# Which biaxial strain in the (001) plane gives AlFe (CsCl type) the wanted density

At what biaxial strain in the (001) plane does the density of AlFe (CsCl type) reach 5.526 g/cm³, within 0.006 g/cm³? Calculations with MEAM in LAMMPS answer this. The settings that can be computed are -1.2, 0, +1.2 and +2.4 %.

The search starts at +1.2 %. The result there is 5.484 g/cm³. The value so far is too low. It is known that stretching a crystal usually lowers its density. The next setting is therefore -1.2 %. It gives 5.552 g/cm³.

A straight line through the last two runs reaches the target at about -0.3 %. The nearest available setting is 0 %. It gives 5.529 g/cm³. The search ends here, after three runs. The result is within the tolerance.